We look for a minimum optical phonon frequency of 82 cm⁻¹, within 2 cm⁻¹, among 13 crystals of space group Cc. Each candidate gets its own PET-OMat-S calculation in UPET 0.3.1. The following table gives the mean atomic mass, known in advance, for all candidates:

| candidate | mean atomic mass (u) |
|---|---|
| NbGaBi | 123.87 |
| NbInBi | 138.90 |
| Li2VO3 | 18.80 |
| Au2SiS3 | 86.37 |
| In2S3 | 65.16 |
| Mg2ScVO6 | 24.05 |
| RuWN2 | 78.23 |
| ZrHfSi3 | 70.79 |
| GaCuSeS | 61.08 |
| Hf3TiN2 | 101.89 |
| NbSnBi | 140.20 |
| Ni3IrSi4 | 60.08 |
| NbAlBi | 109.62 |

Among crystals of space group Cc, those with a higher mean atomic mass mostly have a lower minimum optical phonon frequency. We use this trend to choose the next candidate. First comes Hf3TiN2. The calculated minimum optical phonon frequency is 64 cm⁻¹. The result is below the target, so we pick a crystal with a lower mean atomic mass. This is RuWN2, with 78.23 u. It yields 83 cm⁻¹. The result matches the target within the tolerance. The search ends with this crystal after two runs.